Finding the biaxial strain in its plane that gives WMoTe4 (single layer) a chosen film height

At what biaxial strain in its plane does WMoTe4 (single layer) reach a film height of 3.652 Å, to within 0.005 Å? Calculations with PBE in GPAW 26.7.0 answer this. We can run calculations at -1.6, -0.8, 0, +0.8 and +1.6 % and at no other settings.

The first run, at -1.6 %, gives 3.663 Å.

With the first run at the end of the available range and its result too high, the search can only move one way. Next is 0 %, which gives 3.619 Å.

With the target bracketed by the runs at -1.6 % and 0 %, a run at -0.8 % in between follows. It gives 3.640 Å.

The target of 3.652 Å sits between the values for the adjacent settings -1.6 % and -0.8 %, and neither lies within the tolerance. The search therefore stops with no setting found. The best of the two is -1.6 %, at 3.663 Å, and linear interpolation suggests the target would be reached at about -1.22 %.